Using SevenNet-0 in SevenNet, I looked for the strain along [001] under uniaxial stress at which the density of SrFeCO2 (P4/mmm) equals 5.38 g/cm³ to within 0.01 g/cm³. I could only run the calculations at -4.5, -3, -1.5 and 0 %, so the answer has to come from those settings.

The first calculation, at 0 %, comes out at 5.27 g/cm³. So far the value was too low. It is well established that stretching a crystal usually lowers its density, so the next setting to try was -1.5 %, and it gave 5.33 g/cm³. Drawing a straight line through the last two results, I expect the target near -2.7 %. I ran the closest available setting, -3 %, and got 5.38 g/cm³. That is close enough to the target of 5.38 g/cm³, so the search ends after three runs.